The question addressed here is at which pressure the maximum zone-centre phonon frequency without LO shift of Al2SbP (R3m) reaches 470.42 cm⁻¹, within 3.00 cm⁻¹. It is answered by PBEsol calculations in SIESTA. The set of settings at which runs are possible is limited to 0, 2, 4, 6 and 8 GPa.

At 0 GPa, the first calculation yields 418.60 cm⁻¹.

The search began at an extreme of the available settings. The value obtained there was too low, which leaves only settings on one side. Of these, 4 GPa is taken next and gives 447.33 cm⁻¹.

A straight line through the last two runs reaches the target at about 7.2 GPa. The nearest available setting, 8 GPa, gives 471.72 cm⁻¹.

Since this is within the tolerance, the search terminates here, having required three runs.